At which pressure does the volume per atom of TaVSe5 (I4mm) reach 32.724 Å³, within 0.200 Å³? We answer this with rev-vdW-DF2 calculations in CP2K 2026.2. Only the settings 0, 1, 2 and 4 GPa are admissible for the calculations.

At 0 GPa, the initial calculation yields 37.114 Å³. The value obtained so far is too high. It is known that pressure lowers the volume per atom, so the search moves to 1 GPa and obtains 36.215 Å³.

The last two results, joined by a straight line, meet the target at roughly 4.9 GPa. At 4 GPa, the nearest setting, the calculation yields 32.845 Å³. The search is complete after three runs, since this value matches the target within the tolerance.